## Matching a desired Sommerfeld coefficient within crystals of space group I4/mmm

Calculations with PBEsol+DMFT in w2dynamics were performed for one candidate at a time, in order to identify among 12 crystals of space group I4/mmm one whose Sommerfeld coefficient is 20.81 mJ/(K²·mol of atoms), within 0.80 mJ/(K²·mol of atoms). Before the present calculations, all structures had been relaxed using PBEsol. DMFT describes the paramagnet at 600 K. The quasiparticle mass enhancement of each candidate, as known from earlier calculations, is listed in the following table.

```
candidate	mass enhancement
VPd3	1.71
InNi4Sn2Sb	1.23
La2CuO4	1.53
VAl3	1.25
Al3Fe2	1.45
Mn8Cr	2.09
LaRu2Ge2	1.10
Al3Fe4	2.98
CoPt2	2.48
NiPt2	1.44
BaCo2Ge2	1.26
Co5Ni4	2.43
```

For crystals of space group I4/mmm, earlier results indicate that the Sommerfeld coefficient is mostly larger where the quasiparticle mass enhancement is larger. This was taken into account when the candidates were chosen.

For VAl3, the first candidate, the calculation gave 0.79 mJ/(K²·mol of atoms). This result is too low, so a candidate with a larger quasiparticle mass enhancement was taken next: CoPt2, with a quasiparticle mass enhancement of 2.48. It gave 15.30 mJ/(K²·mol of atoms). A straight line through the last two results indicates a quasiparticle mass enhancement near 2.95. Among those left, Al3Fe4 (2.98) is nearest and gave 21.29 mJ/(K²·mol of atoms). The result matches the target of 20.81 mJ/(K²·mol of atoms), and the search among the crystals was ended.